Which of 14 crystals of space group Amm2 that contain arsenic has a shear modulus of 21 GPa, within 1 GPa? The shear modulus is computed one candidate at a time with PBEsol in the unnamed code. Previous calculations provide the formation energy for each candidate, listed below.

| candidate | formation energy (eV/atom) |
|---|---|
| GaIn3As3P | -0.217 |
| Al4AsP3 | -0.538 |
| Ga4As3P | -0.331 |
| Al2In2BiAs3 | -0.165 |
| In4AsP3 | -0.200 |
| Al4Sb3As | -0.175 |
| In4As3P | -0.193 |
| GaIn3As4 | -0.206 |
| Al2In2SbAs3 | -0.230 |
| GaIn3BiAs3 | -0.073 |
| AlIn3BiAs3 | -0.106 |
| Ga4AsP3 | -0.378 |
| Al10GaInAs12 | -0.401 |
| Al4As3P | -0.467 |

Going by past results for crystals of space group Amm2 that contain arsenic, those with a higher formation energy mostly show a lower shear modulus, and the candidate is chosen accordingly.

The first candidate is Al2In2BiAs3, with a shear modulus of 26 GPa. Above the target. A higher formation energy is tried with AlIn3BiAs3 (-0.106 eV/atom), which gives 21 GPa. So this one matches 21 GPa, and the search ends here.